This part of the data set asks at which pressure the volume per atom of Al3NiW (I4mm) reaches 13.86 Å³, within 0.04 Å³. The answer comes from calculations with rev-vdW-DF2 in VASP 6.6.1. The data set contains runs for 0, 2.5, 5, 7.5 and 10 GPa, and for no other settings.

A first run is made at 5 GPa. It gives 13.63 Å³. The value so far is too low. Since pressure lowers the volume per atom, the next run uses 0 GPa, which gives 14.06 Å³. Following a straight line through the two most recent runs, the target would be met at roughly 2.3 GPa. At 2.5 GPa, the nearest setting, the result is 13.84 Å³. Since this falls within the tolerance, the search is complete.